Finding the strain along [010] under uniaxial stress that gives HfTiO4 (Cm) a chosen uniaxial stress

Task: find the strain along [010] under uniaxial stress at which HfTiO4 (Cm) has a uniaxial stress of −1.90 GPa, give or take 0.40 GPa. Each run uses PET-OMat-S in UPET. Runs are only possible at -2, -1, +1 and +2 %.

To begin, we take −2 %. This yields −3.90 GPa. The current value is too low. It is known that more stretching needs more tensile stress. This points towards −1 %, which gives −1.96 GPa. That is close enough to −1.90 GPa. The search stops after two runs.